At which pressure does the mean nearest-neighbour distance of CdSnO2 (P4mm) come to 2.2182 Å, within 0.0010 Å? We answer this with PBE+D3(BJ) runs in Quantum ESPRESSO. The setup allows runs at 0, 1.5, 3, 4.5 and 6 GPa and at no other settings.

The run at 6 GPa gives 2.1958 Å. The current value is too low. Because pressure usually brings the atoms closer together, the search continues with 3 GPa and gets 2.2033 Å. The last step goes the right way but not far enough. We move on to 1.5 GPa and get 2.2096 Å. Drawing a straight line through the last two points puts the target near -0.5 GPa. At 0 GPa, the nearest option, we obtain 2.2188 Å. That lies close enough to 2.2182 Å, and the search ends after four runs.